I searched for the share of Hg replaced by Zn that gave HgS (zinc blende) a density of 6.8 g/cm³ within 0.2 g/cm³, calculating each setting with PBE+D3 in GPAW. Only the settings 0, 25, 50, 75 and 100 % were available for runs, so I could not check anything in between.

At 0 %, the first result was 7.5 g/cm³. The result from the first run, made at an end setting, was too high. Because no setting existed past that end, the search could only continue in one direction, and 25 % gave 6.9 g/cm³. Since that was close enough to 6.8 g/cm³, no further runs were needed.